Which share of P replaced by As gives AlB2SbP2 (P3m1) the wanted volume per atom

r2SCAN calculations in the unnamed code are used to find the share of P replaced by As that gives AlB2SbP2 (P3m1) a volume per atom of 18.30 Å³. A result within 0.07 Å³ counts as a match. No setting other than 0, 25, 50, 75 and 100 % is open for a run.

Starting at 0 % gives a value of 16.82 Å³. The first run sat at the edge of the available settings. It came out too low. Settings on only one side are left to try. The run with 25 % gives 17.17 Å³.

Not far enough yet. The next setting is 50 %, further in the same direction. It gives 17.53 Å³. The last change moved the value the right way. Going further, to 100 %, gives 18.28 Å³. The result meets the target within the tolerance. No further runs are needed.